The aim is to find the pressure that brings the volume per atom of La2NiSiO6 (P4/mmm) to 10.61 Å³ within 0.02 Å³. We calculate this with PBEsol in VASP. We compute this quantity only at 0, 3, 6 and 9 GPa.

At 0 GPa, the calculation yields 10.76 Å³. Because pressure lowers the volume per atom and the present value is too high, we choose 3 GPa as the next setting. It gives 10.61 Å³. The result meets the tolerance, and no further runs are needed.